Which share of Al replaced by Ga gives Al2InN3 (Cm) the wanted band gap

To find the share of Al replaced by Ga at which the band gap of Al2InN3 (Cm) is 1.33 eV, within 0.05 eV, I ran a series of calculations with PBE in GPAW. Runs are possible only at 0, 25, 50, 75 and 100 %, so that is the set of settings to choose from.

To begin with I tried 0 %, which gave 1.83 eV. Since the starting run sat at the extreme end of the range and its result was already too high, the search could only move the other way. I tried 25 % next and got 1.55 eV. The last two runs, joined by a straight line, point to about 45 %. I ran the nearest setting available, 50 %, which came out at 1.33 eV. Since this lies within the tolerance, the search was complete after three runs.